At which biaxial strain in the (001) plane does the density of Ti2CuAg (P4mm) come to 6.96 g/cm³, to within 0.01 g/cm³? This is answered here by PET-OMat-S calculations using UPET 0.3.1. No settings other than -0.75, 0, +0.75 and +1.5 % are available for runs.

Starting at 0 %, the calculation yields 7.04 g/cm³. So far the value is too high. It is known that stretching a crystal usually lowers its density, and the search is therefore moved to +0.75 %, where 7.01 g/cm³ results.

The last two runs, joined by a straight line, put the target at roughly +2.00 %. The run is made at +1.5 %, the nearest available setting, and gives 6.96 g/cm³. The tolerance is met, and no further runs are needed. In all, three runs were made.